The question taken up next concerns Ge (diamond): which share of Ge replaced by Sn gives it a volume per atom of 32.2 Å³, to within 0.6 Å³? It is settled by calculations with SevenNet-l3i5 in SevenNet. Calculations are available at 0, 37.5, 50, 75 and 100 % and at no other settings.

At 100 %, the starting point, the result is 36.8 Å³. Too high a value from the first run, made at the end of the available range, leaves only one direction open. The next run therefore uses 50 % and gives 28.9 Å³. A linear estimate from the last two results puts the target near 71 %. The closest setting that can be used is 75 %, where the result is 32.6 Å³. That is close enough to the target of 32.2 Å³, so no further run is needed.

For reference, the table below lists every run in the sequence in which it was made.

\begin{tabular}{lr}
\hline
share replaced (\%) & volume per atom (Å³) \\
\hline
100 & 36.8 \\
50 & 28.9 \\
75 & 32.6 \\
\hline
\end{tabular}